The biaxial strain in the (111) plane is sought at which the strain normal to the plane of Ti3AlN (Pm-3m) reaches -3.05 %, within 0.30 %. This is answered by calculations with SCAN+rVV10 in VASP. Runs are possible only at -3, -1.5, +1.5 and +3 %.

First, -3 % is tried. It gives 3.42 %.

-1.5 % is chosen next. The reason is that the current value is too high and a crystal that is stretched in a plane usually gets thinner across it. The run at -1.5 % gives 1.83 %.

A straight line through the last two runs reaches the target at about +3.1 %. The nearest available setting is +3 %. It gives -3.01 %.

The result is close enough to -3.05 %, and the search is complete.

All runs described above are listed below in the order in which they were made.

| strain (%) | normal strain (%) |
|---|---|
| -3 | 3.42 |
| -1.5 | 1.83 |
| 3 | -3.01 |